This search asks which biaxial strain in the (001) plane gives NiPt3Si4 (Pmc2_1) a strain normal to the plane of -0.709 %, within 0.100 %. The calculations are done with PBE in VASP. Runs can be done at -1.5, -0.75, +0.75 and +1.5 %, but not at any setting in between or beyond.

We start at -1.5 % and get 1.441 %. The value we have is too high, and we know that a crystal that is stretched in a plane usually gets thinner across it. That points us to -0.75 %. This run gives 0.726 %. A straight line through the last two runs reaches the target at about +0.76 %. The nearest available setting is +0.75 %, which gives -0.742 %. That falls close enough to -0.709 %, and the search is done.

Here is the full list of runs, kept in the order in which we made them.

| strain (%) | normal strain (%) |
|---|---|
| -1.5 | 1.441 |
| -0.75 | 0.726 |
| 0.75 | -0.742 |